Calculations with LDA in VASP are used to determine the biaxial strain in the (001) plane at which CsGaS2 (C2/c) attains a band gap of 2.764 eV, to within 0.007 eV. It should be said that the structures were not relaxed in these calculations but had been relaxed beforehand with PBE. It should be kept in mind that the available settings are restricted to -2.4, -1.2, 0, +1.2 and +2.4 %, and no calculation can be performed between or beyond them.

At -1.2 %, the starting point, the result is 2.731 eV.
The result falls short of the target. With only one run it is not yet known which way the setting should change, so a second run follows at -2.4 %, and it yields 2.764 eV.
With this value inside the tolerance, the search comes to an end.